This search covers 12 crystals of three elements. The target is a minimum direct gap of 6.83 eV, within 0.20 eV, and each candidate gets its own HSEsol run in VASP 6.6.1. The relaxed structures come from rVV10. Each candidate's mean atomic mass is given here:

| candidate | structure | mean atomic mass (u) |
|---|---|---|
| Sc2Ge2Te5 | P-3m1 | 97.02 |
| W2Te3Se | P3m1 | 138.24 |
| H3CI | P2_1/c | 28.39 |
| WMoTe4 | Cm | 131.70 |
| PtSn3S8 | P-3m1 | 67.31 |
| GeBi2Te4 | R-3m | 143.00 |
| GeSnF4 | P2_1 | 44.56 |
| WMoTe4 | P-6m2 | 131.70 |
| SnSb2Te4 | R-3m | 124.66 |
| H3CCl | P2_1/c | 10.10 |
| Ge2As2Te5 | P-3m1 | 103.68 |
| H3CBr | P2_1/c | 18.99 |

We use a trend from earlier results for crystals of three elements: where the mean atomic mass is higher, the minimum direct gap is mostly smaller.

The search begins with Sc2Ge2Te5. The result is 1.15 eV. That falls short. A lower mean atomic mass should help, so we take H3CCl with 10.10 u. It yields 6.76 eV. That matches 6.83 eV. The search ends after two runs.